### Finding the biaxial strain in the (0001) plane at which MgZnO2 (R3m) reaches a set density

The task is to find the biaxial strain in the (0001) plane at which MgZnO2 (R3m) has a density of 4.324 g/cm³, within 0.010 g/cm³. The runs use LDA in Quantum ESPRESSO. Runs can be done only at -2, -1, 0, +1 and +2 %.

A first calculation at 0 % yields 4.427 g/cm³. Known from physics: stretching a crystal usually lowers its density. With the current value too high, the search moves to +1 % and obtains 4.374 g/cm³. Next comes +2 %, the available setting nearest to +1.9 %, where a straight line through the last two runs reaches the target. It gives 4.324 g/cm³. Since this lies within the tolerance of the target value, no further runs are needed.